## Selecting crystals of three elements by Debye temperature

Among 8 crystals of three elements, the target is a Debye temperature of 285 K to within 8 K. Calculations use PBEsol in GPAW 26.7.0 and treat one candidate at a time.

Already available is the mean atomic mass of every candidate, as shown below.

```
candidate         mean atomic mass (u)
Al2SbAs (P3m1)                      63
LuZrHf2 (P-6m2)                    156
Al2PtRu (P4/mmm)                    88
TaCo2Cu (P4/mmm)                    91
CsLuF4 (R-3m)                       64
AlGa3Sb4 (P-43m)                    90
Mg8Si3Sn (Pm-3m)                    33
Al2HgTe4 (I-4)                     109
```

Earlier results for crystals of three elements show that those with a higher mean atomic mass mostly have a lower Debye temperature. This guides the choice of candidates.

The search begins with Al2HgTe4, which gives 183 K.

To bring the value up, CsLuF4 is chosen for its lower mean atomic mass of 64 u. It yields 261 K.

A linear estimate from the last two results points to a mean atomic mass near 50 u. The closest remaining candidate is Al2SbAs, at 63 u, with 317 K.

Based on the results so far and the search rule, the wanted crystal should have a mean atomic mass between 63 u and 64 u. None of the untried candidates lies in this range. The closest result was that of CsLuF4, at 261 K.